**Volume per atom of MoP2 (C2/m) as a function of share of P replaced by As**

This entry tracks a search over share of P replaced by As for MoP2 (C2/m). The target is a volume per atom of 14.257 Å³ within 0.100 Å³, and each run uses PBEsol in VASP 6.6.1. Runs can be done at 0, 25, 50, 75 and 100 % only.

A first run is made at 50 % and gives 15.455 Å³. Above target so far. To find out which way to go, the next run is at 75 % and gives 15.973 Å³. Next comes 25 %, on the other side, because the previous step led away from the target. It yields 14.918 Å³. Still short of the target, though the direction was right. Next is 0 %, with 14.308 Å³. That is within tolerance, so the search stops here.